Which of the 11 crystals that contain aluminium has a minimum direct gap of 1.15 eV, to within 0.10 eV? The minimum direct gap is calculated for one candidate at a time with optB86b-vdW in VASP. All structures were first relaxed with PBE and then used unchanged in the calculations.

The table below gives the known mean atomic mass of every candidate.

| candidate | mean atomic mass (u) |
|---|---|
| Al4SbAs2P (Cm) | 51.3 |
| Y2Al3BN6 (Cm) | 29.5 |
| YScAl2O6 (P2_1/c) | 28.4 |
| LuScAl2O6 (P2_1/c) | 37.0 |
| InAlN2 (Pmc2_1) | 42.5 |
| GaAlN2 (P4/mmm) | 31.2 |
| ScAlN2 (Pna2_1) | 25.0 |
| YAlO3 (R32) | 32.8 |
| ScAlN2 (P3m1) | 25.0 |
| LaScAl2O6 (P2_1/c) | 33.4 |
| AlGa3S6 (Cm) | 42.9 |

Among crystals that contain aluminium, a higher mean atomic mass has mostly gone with a smaller minimum direct gap in earlier results. The search uses this to decide which candidate to try.

First, YAlO3 is calculated, giving 4.27 eV. The result lies above the target. We therefore move to a higher mean atomic mass and try Al4SbAs2P (51.3 u), which gives 1.00 eV. The last result is short of the target, so the search moves to AlGa3S6, which has a lower mean atomic mass (42.9 u). It returns 1.18 eV. This is the crystal the search was looking for, so it ends here.